At which strain along [0001] under uniaxial stress does the volume per atom of SiC (P3m1) reach 10.248 Å³, within 0.010 Å³? Calculations with Vashishta in LAMMPS 22 Jul 2025 answer this. Runs are possible only at -2, -1, 0, +1 and +2 %.

First run: 0 %. Result: 10.305 Å³.

At this point the value is too high. The next setting follows from a known fact: stretching a crystal usually gives it more volume. So we take −1 %. This gives 10.253 Å³.

That is close enough. The search took two runs.